## Identifying, among films that contain rubidium, a crystal of given ionisation energy

This search looks for a crystal with an ionisation energy of 5.7 eV, within 0.2 eV, among 13 films that contain rubidium. Each candidate is calculated separately with HSE06@PBE as implemented in GPAW 26.7.0. Structural relaxation preceded the calculations and was carried out with r2SCAN. Earlier calculations give the following values of band gap for the candidates.

| candidate | crystal structure | film | band gap (eV) |
|---|---|---|---|
| RbBSe3(001) | P2_1/c | 11.9 Å | 2.5 |
| RbO(100) | Immm | 12.5 Å | 2.4 |
| RbF(001) | rock salt | 14.4 Å | 6.8 |
| RbAuI3(100) | C2/m | 11.7 Å | 1.2 |
| Rb2SnBr6(111) | Fm-3m | 12.3 Å | 2.6 |
| Rb2ICl(110) | P4/mmm | 14.6 Å | 4.4 |
| RbYS2(11-20) | R-3m | 6.1 Å | 3.0 |
| Rb2PdC2(11-20) | P-3m1 | 5.3 Å | 1.6 |
| CsRbO2(100) | Imm2 | 4.2 Å | 2.4 |
| Rb2PtC2(11-20) | P-3m1 | 8.2 Å | 1.3 |
| Rb2TeCl6(111) | Fm-3m | 6.1 Å | 3.5 |
| Rb2SiF6(110) | Fm-3m | 8.9 Å | 8.6 |
| Rb2S(111) | antifluorite | 13.6 Å | 2.7 |

For films that contain rubidium, earlier results indicate that the ionisation energy is mostly higher where the band gap is larger. This trend is used to select the next candidate.

The first calculation, for CsRbO2(100), gives 3.2 eV. Since the value falls short of the target, the search moves to a larger band gap and takes Rb2ICl(110) (4.4 eV). Its result is 5.8 eV. With this result the target of 5.7 eV is met within the tolerance, and the search among the crystals ends here.